Using GPAW 26.7.0 with PBEsol, we search for the share of Ge replaced by Si that brings the density of Ge (diamond) to 2.31 g/cm³ within 0.10 g/cm³. Runs can be carried out only at 0, 12.5, 50, 75 and 100 %, with no intermediate settings.

The search begins at 75 %, with a result of 3.14 g/cm³.

The value is too high. To learn which way to move, a second run at 12.5 % is made, giving 4.93 g/cm³.

The wrong direction was taken, so the next run lies on the other side, at 100 %. It gives 2.32 g/cm³.

No further adjustment is required, as this result meets the tolerance.